The aim was to find the pressure at which FeNi4Ru3 (R-3m) has a mean nearest-neighbour distance of 2.5385 Å, to within 0.0010 Å, using CHGNet 0.3.0 calculations in the chgnet package. Calculations are available only at 0, 2.5, 5 and 7.5 GPa, so the answer is limited to these settings.

The search began at 0 GPa, where the value is 2.5645 Å. Given that pressure usually brings the atoms closer together, a value that is too high points toward 5 GPa, and the run there gave 2.5457 Å. From a straight line through the two latest points, the target should lie at about 6.9 GPa. The closest setting, 7.5 GPa, gives 2.5381 Å. The result falls within the tolerance, so no further runs are needed. In total the search took three runs.